Using UPET 0.3.1 with PET-OMat-S, candidates among 14 crystals of space group R3 are calculated one by one until one has a longitudinal speed of sound of 5.2 km/s, within 0.1 km/s.

Earlier calculations give the volume per atom of each candidate:

\begin{tabular}{lr}
\hline
candidate & volume per atom (Å³) \\
\hline
Hf2MnZnO6 & 12.188 \\
Fe4Te3S5 & 15.828 \\
LaTiBi2O6 & 15.178 \\
AlFe3O6 & 10.092 \\
LaSc2FeO6 & 12.704 \\
ScAlGa3InN6 & 12.669 \\
Co3PdSi3Ge & 12.113 \\
ScRuBi2O6 & 13.420 \\
AlGa5Sb3P3 & 25.410 \\
FeRuBi2O6 & 13.235 \\
Ta3Co3RuGe & 14.669 \\
Mn3SO6 & 10.503 \\
Si3Pb3N8 & 13.246 \\
Ru4Ge3Pb & 15.867 \\
\hline
\end{tabular}

Among crystals of space group R3, a larger volume per atom mostly goes with a lower longitudinal speed of sound, according to earlier results. The choice follows this. Run 1 is AlFe3O6. Result: 8.2 km/s. To bring the value down, Ru4Ge3Pb is chosen (volume per atom 15.867 Å³, larger). Result: 4.6 km/s. Drawing a straight line through the two latest points gives a volume per atom of roughly 14.905 Å³. Ta3Co3RuGe, with 14.669 Å³, is nearest and yields 4.4 km/s. The result for Ta3Co3RuGe moved away from the target, against the rule of thumb. So the volume per atom is not all that counts. To bring the value up, Hf2MnZnO6 is chosen (volume per atom 12.188 Å³, smaller). Result: 5.1 km/s. This is the crystal that was looked for, so the search stops here.